Refractive index of BaTiO3 (P4mm) as a function of biaxial strain in the (001) plane

PBE calculations in VASP locate the biaxial strain in the (001) plane that gives BaTiO3 (P4mm) a refractive index of 2.383, within 0.006. The available runs cover -3.6, -2.4, -1.2 and 0 % and no settings in between.

At −2.4 %, the first run yields 2.345. With the value too low and only one run done, we test −3.6 % to find the direction. It returns 2.300.

The linear estimate from the last two runs puts the target near −1.4 %. We run the closest setting, −1.2 %, and get 2.382. That result meets the tolerance, and the search ends after three runs.